The question is which of 8 crystals of the NiAs type has a density of 9.7 g/cm³ to within 0.2 g/cm³. The density is obtained candidate by candidate from r2SCAN calculations in the unnamed plane-wave code.

For each candidate, the mean atomic mass is known in advance, as the following table shows.

```
candidate  mean atomic mass (u)
RhSn                     110.81
CaTe                      83.84
SiC                       20.05
AlN                       20.49
VO                        33.47
AlSn                      72.85
NiS                       45.38
PdGe                      89.53
```

Earlier results for crystals of the NiAs type show that those with a higher mean atomic mass mostly have a higher density, and we use this to guide the choice of the next candidate.

The first candidate is AlSn, whose density comes out at 5.1 g/cm³. The value is too low. A higher mean atomic mass should help, so we take RhSn, whose mean atomic mass is 110.81 u, and obtain 9.7 g/cm³. The search is thus finished after two runs, since this crystal is the one we set out to find.